Finding the biaxial strain in the (0001) plane that gives Ga3InTeSe3 (P3m1) a chosen in-plane stress

This section looks for the biaxial strain in the (0001) plane at which Ga3InTeSe3 (P3m1) has an in-plane stress of 0.63 GPa. A deviation of 0.10 GPa is allowed. The calculations use PBE+D3(BJ) in the unnamed plane-wave code. We were limited to runs at -1.5, -0.75, +0.75 and +1.5 %.

The first run, at +1.5 %, gives 1.28 GPa.

So far the result is too high. Since more stretching needs more tensile stress, the next setting should be −0.75 %. The run with −0.75 % gives −0.72 GPa.

Following a straight line through the last two points, the target lies near +0.77 %. The next run is therefore at +0.75 %. It gives 0.67 GPa.

The result matches 0.63 GPa within the tolerance. So the search stops after three runs.

The table below lists all runs described above, in the order they were made.

| strain (%) | in-plane stress (GPa) |
|---|---|
| 1.5 | 1.28 |
| −0.75 | −0.72 |
| 0.75 | 0.67 |